To find the share of Cd replaced by Zn at which CdS (zinc blende) has a lattice parameter a of 5.42 Å (within 0.02 Å), I ran PBEsol calculations in Quantum ESPRESSO. Runs are restricted to the following settings: 0, 25, 50, 75 and 100 %.

The first run is at 100 % and gives 5.35 Å. The first result, taken at the outermost setting, was under the target. The search can only move one way from there, so 50 % followed, giving 5.59 Å. Linearly, the last two runs point to about 85 %. The nearest setting is 75 %, and the calculation there gives 5.47 Å. There is no setting between 75 % and 100 %, and the target of 5.42 Å sits between their results without either being within the tolerance. The closest is 75 %, giving 5.47 Å. A linear estimate for the target is about 85 %.

All runs mentioned so far are collected below in the order they were run.

| share replaced (%) | a (Å) |
|---|---|
| 100 | 5.35 |
| 50 | 5.59 |
| 75 | 5.47 |